This entry records a search for the pressure that brings the density of IrO2 (rutile) to 11.993 g/cm³, with a tolerance of 0.020 g/cm³. Each run uses PBEsol in GPAW 26.7.0. Results can only be obtained for 0, 2, 4 and 8 GPa.

At 0 GPa, the first calculation gives 11.844 g/cm³.
At this stage the result is too low. It is known that pressure raises the density, so the search moved to 4 GPa, which gave 12.003 g/cm³.
As this is within the tolerance around the target, the search ends.
An interpolation between the runs puts the point of exactly 11.993 g/cm³ at roughly 3.75 GPa.